I wanted to find the biaxial strain in the (0001) plane at which V2Se3S (P3m1) had a mean nearest-neighbour distance of 2.4273 Å, to within 0.0020 Å, and ran PBE+D3(BJ) calculations in GPAW to find it. The set of settings open to calculation was -2, -1, 0, +1 and +2 %, and nothing else.

The starting point was 0 %, and the run there gave 2.4350 Å. With the result too high, I used the fact that stretching a crystal usually moves its atoms apart to pick the side of the next step. -2 % gave 2.4196 Å. A straight line through the last two runs reached the target at about -1.0 %. The nearest available setting was -1 %, which gave 2.4272 Å. Since that was close enough to 2.4273 Å, no further runs were needed.